At which strain along [100] under uniaxial stress does the uniaxial stress of MgZn5O6 (P-4m2) reach 1.0 GPa, within 0.2 GPa? PBE calculations in Quantum ESPRESSO 7.5 are used to find out. Only -1.5, -0.75, +0.75 and +1.5 % can be used as settings for the runs.

A first calculation at +1.5 % returns 1.8 GPa. Because more stretching needs more tensile stress, a value that is too high points to +0.75 % as the next setting. That run gives 0.9 GPa. This meets the target within the tolerance, which ends the search.